# How I picked one of the crystals of space group P3m1 for its maximum zone-centre phonon frequency without LO shift

I wanted to find, among 13 crystals of space group P3m1, one with a maximum zone-centre phonon frequency without LO shift of 535.1 cm⁻¹ give or take 20.0 cm⁻¹. Each candidate was calculated in turn with PBE in VASP 6.6.1.

For each candidate, the volume per atom is known from earlier calculations and is shown below.

| candidate | volume per atom (Å³) |
|---|---|
| AlIn5P6 | 25.432 |
| CaAl2InAs | 24.564 |
| ZrWN | 14.116 |
| Mg2ZnS3 | 22.081 |
| InAgAu3 | 21.020 |
| GdScO3 | 12.995 |
| Zn2TeS | 24.732 |
| LaYS3 | 25.152 |
| ZnBeSe2 | 20.461 |
| AlNiCu | 12.569 |
| BeCd3Te2Se2 | 29.553 |
| B3SbP2 | 13.888 |
| AlBPN | 11.623 |

For crystals of space group P3m1, earlier results show that those with a larger volume per atom mostly have a lower maximum zone-centre phonon frequency without LO shift, so I used that to guide the choice.

I started with InAgAu3, which gives 142.0 cm⁻¹. The value is too low, so AlBPN is tried next for its smaller volume per atom of 11.623 Å³. It gives 826.9 cm⁻¹. Linearly, the last two results point to a volume per atom of about 15.627 Å³. The nearest remaining crystal is ZrWN with 14.116 Å³. It comes out at 538.2 cm⁻¹. That matches 535.1 cm⁻¹, so this is the crystal I was after, found in three runs.